### Protocol: setting the volume per atom of Ti4C3 (R-3m) through the biaxial strain in the (10-10) plane

At which biaxial strain in the (10-10) plane does the volume per atom of Ti4C3 (R-3m) reach 12.615 Å³, within 0.030 Å³? This is answered by calculations with PET-OMAD-S in UPET. Calculations are available only at the following settings: -3, -1.5, 0, +1.5 and +3 %.

Starting at 0 %, the result is 12.489 Å³. Because stretching a crystal usually gives it more volume, a result that is too low tells us which side to search next. The protocol takes +1.5 % and obtains 12.617 Å³. That is within the tolerance, and no further run is needed. Interpolation between the calculated points suggests that 12.615 Å³ is met exactly at about +1.48 %.